Screening crystals of two elements by density

This search looks for a crystal among 11 crystals of two elements whose density comes to 4.61 g/cm³, to within 0.40 g/cm³. Each is calculated in turn with PET-OMAD-S in UPET 0.3.1. The table lists the known mean atomic mass of each candidate.

```
candidate,structure,mean atomic mass (u)
PtTe2,CdI2 type,150.1
CuSe3,P4/mmm,75.1
Mg2Ni,P6_222,35.8
Al7Tl,R-3m,49.2
Li3Sb,Fm-3m,35.6
NaH,rock salt,12.0
HfIr3,Cu3Au type,188.8
Ge5C3,P3m1,49.9
NbAg,P4/mmm,100.4
MgSe2,P6_3/mmc,60.7
WMo4,Fmmm,113.5
```

The choice follows a trend seen before in crystals of two elements. A higher mean atomic mass there mostly means a higher density. Starting with WMo4, the density comes out as 12.23 g/cm³. Result too high. Next candidate Mg2Ni, mean atomic mass 35.8 u, lower than before. Result 3.57 g/cm³. From a linear estimate, the target lies at a mean atomic mass of about 45.1 u. Al7Tl has 49.2 u and yields 4.49 g/cm³. That matches the target of 4.61 g/cm³, so this crystal is the answer. Search closed after three runs.